For GaIn4P5 (R3m) we set out to find the share of In replaced by Al at which its band gap reaches 1.2 eV, within 0.1 eV, by calculation with PBE in VASP. Our runs are restricted to 0, 25, 50, 87.5 and 100 %, which means any answer must come from among these points.

At 0 %, the first calculation returned 0.4 eV. Since the first result was too low and had come from a setting at the edge of the range, every remaining candidate lay on a single side of it. The search moved to 25 %, and this run gave 0.7 eV. A linear estimate from the latest two points places the target at roughly 67 %, and the run at the nearest setting, 50 %, returned 1.2 eV. Since this is within the tolerance, the search was complete.